Which of 8 crystals that contain lanthanum has a formation energy of −0.7562 eV/atom, within 0.1000 eV/atom? The formation energy is calculated with LDA in Quantum ESPRESSO, one candidate at a time.

The volume per atom of the candidates, taken from earlier calculations, is listed below.

```
candidate     structure  volume per atom (Å³)
LaAg          CsCl type                 25.49
LaY             WC type                 31.42
La2MgGeO6           R-3                 11.30
La2MnFeO6         Fm-3m                 10.79
LiLa          CsCl type                 26.26
La4SbAs3          Pm-3m                 29.19
La2Hf3Ag2O10     I4/mmm                 13.53
LaScO3             P3m1                 13.15
```

For crystals that contain lanthanum, earlier results link a larger volume per atom to a higher formation energy in most cases, which guides the choice of candidate.

1. For LaScO3, the first candidate, the formation energy is −3.6966 eV/atom.
2. The value is too low, so La4SbAs3 is tried next for its larger volume per atom of 29.19 Å³. It gives −1.4380 eV/atom.
3. Too low. Moving to a larger volume per atom, the next candidate is LaY (31.42 Å³), which yields 0.0422 eV/atom.

For a target of −0.7562 eV/atom, the search rule and the results so far narrow the volume per atom to between 29.19 Å³ and 31.42 Å³. No untried candidate lies in this interval, so the search stops here. The closest result remains −1.4380 eV/atom, for La4SbAs3.